Problem: at which share of Ge replaced by Si does the band gap of Ge3N4 (I-43d) reach 1.681 eV, within 0.100 eV? We answer this with PBE calculations in GPAW 26.7.0. Calculations are available only at the following settings: 0, 16.7, 50, 83.3 and 100 %.

At 16.7 %, the first result is 2.018 eV. One run cannot show whether to increase or decrease the setting, and the value is too high. At 0 % we obtain 1.629 eV. That value lies close enough to the target of 1.681 eV, and the search stops after two runs. By interpolation, the setting for exactly 1.681 eV is about 2.2 %.